**Locating a prescribed Young's modulus among crystals of three elements**

Which of 16 crystals of three elements has a Young's modulus of 150.43 GPa, to within 10.00 GPa? To answer this, candidates are calculated one after another with PET-OMat-S, using UPET.

Earlier calculations provide the volume per atom for every candidate, as set out in the following table.

| candidate | structure | volume per atom (Å³) |
|---|---|---|
| Fe2CoCu | P2/m | 11.50 |
| VCoSi4 | R-3m | 13.96 |
| NaSmS2 | P4/mmm | 23.06 |
| Al4GaAs5 | Imm2 | 23.60 |
| Pd4Te3S5 | R3 | 20.14 |
| Pt2SiGe | Pm | 16.07 |
| Mg3Cu3Bi4 | P-43m | 27.55 |
| YNbFe4 | F-43m | 14.48 |
| Mn3Fe3Si2 | P-6m2 | 11.26 |
| Mn2TeS | R3m | 26.37 |
| Zr2Hf2N3 | R3m | 13.61 |
| In2AuSb3 | Cm | 34.29 |
| CdSnSb2 | P3m1 | 36.49 |
| NiPt2Rh | P3m1 | 14.30 |
| TaNbC2 | Pmm2 | 11.68 |
| HfTiN2 | P2/m | 10.75 |

Within crystals of three elements, earlier results suggest that the Young's modulus is mostly lower where the volume per atom is larger. The candidates are chosen with this in mind.

1. The first candidate is Pt2SiGe, whose Young's modulus comes out as 123.71 GPa.
2. Since the value falls short of the target, the next candidate was chosen with a smaller volume per atom. This is VCoSi4, at 13.96 Å³, and the result was 169.02 GPa.
3. From a linear estimate through the last two points, a volume per atom of about 14.83 Å³ is expected to meet the target. YNbFe4, with 14.48 Å³, lies closest, and it gave 128.92 GPa.
4. The last result is too low, so a crystal with a smaller volume per atom was taken next: NiPt2Rh, with a volume per atom of 14.30 Å³. It gave 145.50 GPa.

This identifies the crystal sought, and no further candidates need to be examined.